This search looks for a crystal with a work function of 5.761 eV, within 0.040 eV, among 14 films with (100) faces. Each candidate is calculated separately with PBE as implemented in GPAW 26.7.0. The candidates and their mean nearest-neighbour distance, known from earlier calculations, are as follows.

```
candidate	crystal structure	film	mean nearest-neighbour distance (Å)
TiRuO4(100)	Cmmm	6.5 Å	1.89
Ta6Ga7In2(100)	–	10 Å, In at the surface	2.76
Fe2As(100)	P4/nmm	7.3 Å	2.45
YNi2Si2(100)	I4/mmm	6.0 Å	2.40
WGe2(100)	I4/mmm	5.0 Å	2.57
TiSi(100)	Cmmm	9.1 Å	2.63
LaRhGe3(100)	I4mm	8.9 Å	2.60
TiPdSi2(100)	Pmn2_1	7.8 Å	2.50
WMoSi4(100)	P4/nmm	6.4 Å	2.55
ZrNiGe2(100)	Pmn2_1	3.9 Å	2.51
Rb2PtS2(100)	Immm	7.4 Å	2.64
Co3PdGe4(100)	C2/m	17.3 Å	2.41
NbWSi4(100)	C2/m	8.0 Å	2.57
YCoCuP2(100)	I-4m2	5.8 Å	2.38
```

Within films with (100) faces, earlier results associate a larger mean nearest-neighbour distance mostly with a smaller work function, which guides the choice.

Starting with NbWSi4(100), the calculated work function is 4.268 eV. This is below the target, so a crystal with a smaller mean nearest-neighbour distance is taken next: TiRuO4(100), with a mean nearest-neighbour distance of 1.89 Å. It gives 5.763 eV. The result agrees with the target of 5.761 eV within the tolerance, and this crystal is therefore the one that was sought.